**Which pressure brings the density of In8Te6SeS (Cmm2) to its target value**

Our aim was to locate the pressure at which In8Te6SeS (Cmm2) has a density of 6.04 g/cm³, allowing a deviation of 0.05 g/cm³, and we did this through a series of PBE calculations in CP2K. Only the settings 0, 1.5, 3 and 4.5 GPa were available for runs, and no values between them have been computed.

We began at 0 GPa and obtained 5.69 g/cm³. Since pressure raises the density, and the value found so far was too low, the search shifted to 3 GPa, where the result was 6.44 g/cm³. Drawing a straight line through the two most recent results puts the target near 1.4 GPa. We therefore chose 1.5 GPa, which is as close as the settings allow, and found 6.06 g/cm³. The result matches the target of 6.04 g/cm³ within the tolerance, and with three runs made the search was finished.